I want to know at which pressure the minimum direct gap of LiGe2BiO6 (P4/mmm) comes to 2.093 eV, within 0.040 eV. To find out, I run PBE calculations in VASP 6.6.1. For this question, I am limited to 0, 3, 6, 9 and 12 GPa.

The first run, at 0 GPa, gives 1.666 eV.
Since I began at an extreme setting and the value was too low, every remaining candidate lies on one side of it. I therefore move to 6 GPa and obtain 2.088 eV.
This result lies within the tolerance of the target value, so no further run is needed.